Which of the films with (11-20) faces has the surface energy we want

Here the search runs over 11 films with (11-20) faces: the aim is a surface energy of 2.21 J/m², within 0.06 J/m², and each candidate is calculated on its own with PBE in VASP 6.6.1. Here are the candidates alongside their mean nearest-neighbour distance, as found in earlier calculations.

| candidate | crystal structure | film | mean nearest-neighbour distance (Å) |
|---|---|---|---|
| B3SbP2(11-20) | P3m1 | 8.5 Å | 1.99 |
| NaSn2As2(11-20) | R-3m | 4.1 Å | 2.67 |
| NaS(11-20) | P6_3/mmc | 6.8 Å | 2.46 |
| WSiC2(11-20) | R3m | 4.7 Å | 1.88 |
| Al2CuAg(11-20) | R3m | 8.6 Å | 2.58 |
| Mg2SeS(11-20) | R3m | 10.3 Å | 2.46 |
| InP(11-20) | wurtzite | 14.7 Å | 2.56 |
| LiNbS3(11-20) | R3c | 6.3 Å | 2.33 |
| TiSiC2(11-20) | P3m1 | 8.1 Å | 1.89 |
| NiAuSn2(11-20) | P-3m1 | 8.4 Å | 2.62 |
| AlN(11-20) | wurtzite | 7.8 Å | 1.85 |

The choice is guided by what earlier results show for films with (11-20) faces: those with a larger mean nearest-neighbour distance mostly have a lower surface energy.

We start with TiSiC2(11-20), which gives 1.84 J/m². To bring the value up, the next choice has a smaller mean nearest-neighbour distance: AlN(11-20), at 1.85 Å, giving 2.23 J/m². This crystal is the one the search set out to find.